The question here is which biaxial strain in the (001) plane sets the volume per atom of TiWSi2 (Pmc2_1) to 14.44 Å³, within 0.02 Å³, and we answer it with PBEsol calculations in VASP 6.6.1. The available settings are 0, +1, +2 and +3 %, and no others.

A first calculation at 0 % gives 14.16 Å³. The value so far is too low. Since stretching a crystal usually gives it more volume, the next run moves to +1 %, which gives 14.30 Å³.

The last two runs, joined by a straight line, point to about +2.0 %. At +2 %, the nearest available setting, the result is 14.45 Å³. With this value inside the tolerance, no further run is needed.